Dependence of the band gap of Hf2Ti3O10 (R-3m) on pressure

Target: a band gap of 2.248 eV ± 0.005 eV for Hf2Ti3O10 (R-3m). Parameter varied: pressure. Method: PBE+U, VASP. Geometries were taken from a prior relaxation with PBE. No setting other than 0, 5, 10 and 15 GPa can be used in the runs.

First setting: 5 GPa. Result: 2.285 eV. Above target, direction unknown. Second run at 0 GPa: 2.250 eV. The value is within the tolerance, which ends the search after two runs.